Question: at which pressure does the lattice parameter c of GeTe (R3m) reach 10.229 Å, within 0.020 Å? I answer it with SCAN calculations in GPAW 26.7.0. I can only run the calculations at 0, 1, 2, 3 and 4 GPa.

The first setting I try is 1 GPa. Result: 10.397 Å.

Pressure usually shortens the lattice parameters. With the current value too high, that points me to 3 GPa, and the run there gives 10.221 Å.

The result matches the target of 10.229 Å closely enough, so I end the search.